Using PBE in VASP 6.6.1, we vary the biaxial strain in the (0001) plane for SiO2 (P3_121) until its in-plane stress comes to -1.2 GPa, within 0.1 GPa. Runs are possible only at the following settings: -1.5, -0.75, +0.75 and +1.5 %.

Starting at +1.5 %, we get 1.1 GPa. The current result is too high. We know that more stretching needs more tensile stress, so we move to +0.75 %, and the value there is 0.6 GPa.

A straight line through the two latest results hits the target at about -1.95 %. The closest setting is -1.5 %, with a result of -1.2 GPa. That is within the tolerance, which ends the search after three runs.

The table below lists every run described above, in the order in which it was made.

| strain (%) | in-plane stress (GPa) |
|---|---|
| 1.5 | 1.1 |
| 0.75 | 0.6 |
| -1.5 | -1.2 |